Tuning the mean nearest-neighbour distance of AlIn3As3N (P3m1) by biaxial strain in the (0001) plane

The question is which biaxial strain in the (0001) plane gives AlIn3As3N (P3m1) a mean nearest-neighbour distance of 2.4123 Å, within 0.0020 Å. It was answered by calculations with HSE06 in the unnamed plane-wave code. Bear in mind that we can only look at -1.2, 0, +1.2 and +2.4 %, since those are the settings for which runs can be done here.

A first calculation at 0 % yields 2.4016 Å.
The value so far is too low. Since stretching a crystal usually moves its atoms apart, the next setting to try is +2.4 %, which gives 2.4219 Å.
A straight line through the last two runs reaches the target at about +1.3 %. The nearest available setting is +1.2 %, which gives 2.4119 Å.
The search is finished: the result lies within the tolerance, reached in three runs.

All runs mentioned so far are collected in the following table, in the order they were carried out.

| strain (%) | mean nearest-neighbour distance (Å) |
|---|---|
| 0 | 2.4016 |
| 2.4 | 2.4219 |
| 1.2 | 2.4119 |